Determining the strain along [110] under uniaxial stress needed for a given uniaxial stress of W7Mo (P-4m2)

Here the aim is to adjust the strain along [110] under uniaxial stress until the uniaxial stress of W7Mo (P-4m2) comes within 1.00 GPa of −4.52 GPa. Each run is a calculation with EAM in LAMMPS. In the present case, a calculation can be run at -3, -1.5, +1.5 and +3 % only.

At −3 %, the calculated value is −9.65 GPa.

The current value is too low. From physics we expect the following: more stretching needs more tensile stress. Following this, we continue with +1.5 % and obtain 4.83 GPa.

If we draw a straight line through the last two runs, it meets the target at roughly −1.4 %. We therefore take the nearest available setting, −1.5 %, and obtain −4.82 GPa.

The result meets the target of −4.52 GPa within the tolerance, and no further runs are needed.

The following table summarizes the runs discussed so far, arranged in the sequence in which they were performed.

\begin{tabular}{lr}
\hline
strain (\%) & uniaxial stress (GPa) \\
\hline
-3 & -9.65 \\
1.5 & 4.83 \\
-1.5 & -4.82 \\
\hline
\end{tabular}